## Screening crystals of four elements for a prescribed band gap

Among 11 crystals of four elements, one is to be found whose band gap equals 6.47 eV within a tolerance of 0.20 eV. The candidates are calculated one after another, with B3LYP+D3(BJ) in the unnamed code. Before the values were computed, the structures were relaxed with PBE.

For all candidates, the mean atomic mass is known in advance. The values are as follows.

```
candidate   structure  mean atomic mass (u)
SiGeN2O          P2_1                    29
ZrHfSi2O8       I-4m2                    38
In4CdAs4Se        R3m                    95
HfTi2SnO8         I-4                    43
Tl4CdAs4Se        R3m                   131
Al2Ga3InN6         Cm                    38
Mg2TiGeO6          R3                    27
Mg2WGeO6           R3                    40
Mg2GeSnO6          R3                    34
ZrHfTi2O8         I-4                    41
Mg2SiGeO6          R3                    25
```

For crystals of four elements, earlier results indicate that the band gap is mostly smaller where the mean atomic mass is higher. This trend is used in choosing the next candidate.

The first candidate chosen is ZrHfTi2O8. Its band gap is calculated as 5.10 eV.

This is too low, so a crystal with a lower mean atomic mass is taken next: Mg2SiGeO6, whose mean atomic mass is 25 u. It gives 6.57 eV.

The crystal sought has thus been found, after two runs.